Task: find the share of N replaced by C at which TiMo3N4 (P-6m2) has a formation energy of -0.11 eV/atom ± 0.03 eV/atom, using MACE-MPA-0 in MACE. Runs can be done only at 0, 25, 50, 75 and 100 %.

A first calculation at 75 % yields -0.18 eV/atom.

The value falls short of the target. To find the direction, a second run is made at 25 %. It gives -0.51 eV/atom.

The value moved away from the target, so we turn around and try 100 %, which gives -0.11 eV/atom.

That meets the target -0.11 eV/atom within the tolerance. Search complete after three runs.